Sought is a crystal among 11 crystals of space group R3m that contain phosphorus whose elastic constant C33 lies within 2 GPa of 113 GPa. Calculations use PET-MAD-S 1.6 in UPET, one candidate after another.

The volume per atom of each candidate is known from earlier calculations:

| candidate | volume per atom (Å³) |
|---|---|
| Ga2AsP | 21.5 |
| Al8Sb3AsP4 | 24.0 |
| AlGa3TlP5 | 21.7 |
| AlInBiP | 28.5 |
| Au4PbP10 | 20.6 |
| Ga7AsP6 | 20.6 |
| In4SbAs2P | 29.2 |
| GaIn6As5P2 | 26.9 |
| GaIn4As3P2 | 26.2 |
| Al2GaInBP5 | 19.6 |
| Al5As4P | 22.4 |

Earlier results for crystals of space group R3m that contain phosphorus show that those with a larger volume per atom mostly have a lower elastic constant C33. This guides the choice of the next candidate.

First comes Ga7AsP6. Its elastic constant C33 is 159 GPa.

The result lies above the target, so GaIn4As3P2, whose volume per atom is larger at 26.2 Å³, is tried. It gives 118 GPa.

From the last two results, a linear estimate points to a volume per atom of about 26.9 Å³. Of the remaining crystals, GaIn6As5P2, at 26.9 Å³, is nearest. It gives 112 GPa.

That matches the target of 113 GPa, and the search stops after three runs.